To identify, among 8 crystals that contain germanium, a crystal with a band gap of 3.9 eV to within 0.1 eV, PBEsol calculations in the unnamed code are carried out for one candidate after another.

The table below lists the mean nearest-neighbour distance of each candidate, taken from calculations carried out previously.

```
candidate     structure  mean nearest-neighbour distance (Å)
Hf2Co4Si3Ge        Amm2                                2.340
Al2Co9Ge         P4/mmm                                2.490
GaIr3Ge2         P6/mmm                                2.549
SiGe3Sn4O16        Immm                                1.896
Si3GeO8            Pmm2                                1.779
Ge3Se4O2             P1                                2.053
Ni2PdPtSiGe3         Pm                                2.370
GeSnO4             C2/m                                1.788
```

The choice is guided by earlier results for crystals that contain germanium, in which the band gap is mostly smaller where the mean nearest-neighbour distance is larger. Starting with Ge3Se4O2, one obtains a band gap of 1.3 eV. This is too low, so a crystal with a smaller mean nearest-neighbour distance is taken next: GeSnO4, whose mean nearest-neighbour distance is 1.788 Å. It gives 2.2 eV. Being too low, the result points towards a smaller mean nearest-neighbour distance. The choice falls on Si3GeO8 (1.779 Å), which gives 3.9 eV. As the value lies within the tolerance of the target, this crystal is the one sought, found after three runs.